Finding the biaxial strain in the (010) plane that gives CuAgAu2Sn2 (Immm) a desired in-plane stress

To find out which biaxial strain in the (010) plane gives CuAgAu2Sn2 (Immm) an in-plane stress of −2.329 GPa, within 0.200 GPa, we carry out a series of PBE calculations in VASP 6.6.1. Calculations are available only at the following settings: -2, -1, +1 and +2 %.

Starting at +1 %, the result is 0.798 GPa.

With the result too high, we can rely on a simple physical fact: more stretching needs more tensile stress. The setting that this suggests next is −2 %, and it gives −2.217 GPa. Since this agrees with −2.329 GPa within the tolerance, the search is complete after two runs.